We searched for the biaxial strain in the (0001) plane that gave In4Se3S (R3m) a density of 5.315 g/cm³, within 0.010 g/cm³. The calculations used PBE+D3(BJ) in VASP. We could run the calculations at -2.4, -1.6, -0.8 and 0 % and at no other settings.

At -0.8 %, the first run gave 5.345 g/cm³. The current value was too high. The next step followed from the fact that stretching a crystal usually lowers its density. We chose 0 %. It gave 5.297 g/cm³. Results for the neighbouring settings -0.8 % and 0 % bracketed the target of 5.315 g/cm³. Neither was close enough. The best was 0 %, with 5.297 g/cm³. A straight line between the two results hit the target at about -0.30 %. No setting was found.